This entry looks for the biaxial strain in the (100) plane at which K4AgAuBi2 (C2/m) has a mean nearest-neighbour distance of 3.194 Å, within 0.001 Å. The runs use PBE+D3(BJ) in CP2K 2026.2. Only -1, -0.5, 0, +0.5 and +1 % can be used as settings.

The first run, at -0.5 %, gives 3.173 Å. A value that is too low calls for a change of setting. It is known that stretching a crystal usually moves its atoms apart. This points to +0.5 %. With +0.5 %, the value is 3.187 Å. The last two points, joined by a straight line, meet the target at about +1.00 %. The closest setting on offer is +1 %. There the value is 3.194 Å. The search ends here, after three runs. The result is within the tolerance.